PBEsol calculations with the unnamed plane-wave code locate the share of Nb replaced by Ta giving Nb2O5 (C2/c) a band gap of 2.59 eV (tolerance 0.03 eV). Calculations are available only at 0, 25, 50, 75 and 100 %.

We begin at 75 % and obtain 2.98 eV.
The result lies above the target. To find the direction, we calculate at 50 % and obtain 2.84 eV.
The linear estimate is about 5 %. Its nearest available setting, 0 %, returns 2.60 eV.
This is within tolerance, and the search ends.